### Candidates among crystals that contain hafnium for a specified Debye temperature

Using PET-MAD-S 1.6 in UPET, I calculate the Debye temperature of one candidate at a time, looking among 11 crystals that contain hafnium for a value of 451.6 K within 10.0 K. Known volumes per atom from earlier calculations, one per candidate:

| candidate | structure | volume per atom (Å³) |
|---|---|---|
| MgHfB4 | Immm | 9.74 |
| HfTiSe4 | Pc | 21.66 |
| HfSi3Ge2C2 | Cmm2 | 16.04 |
| HfMoCN | R3m | 11.08 |
| HfZn3AlGa2 | P1 | 17.82 |
| Ba2Hf2H3N3 | P-4m2 | 14.95 |
| ZrHf3SiCN2 | Pm | 13.78 |
| ZrHf2TiN4 | I-4m2 | 11.33 |
| HfTiAl4 | F-43m | 16.40 |
| HfOs | CsCl type | 17.09 |
| HfSnTe2S2 | Imma | 27.56 |

Earlier results for crystals that contain hafnium show that those with a larger volume per atom mostly have a lower Debye temperature. I use this to guide the choice.

1. The search begins with HfSi3Ge2C2, with a Debye temperature of 349.0 K.
2. Below the target, so the next candidate should have a smaller volume per atom. ZrHf2TiN4, at 11.33 Å³, gives 536.7 K.
3. Fitting a straight line to the last two results gives a volume per atom of about 13.47 Å³. The nearest candidate left is ZrHf3SiCN2, at 13.78 Å³, which gives 455.2 K.

This crystal meets the target, which ends the search after three runs.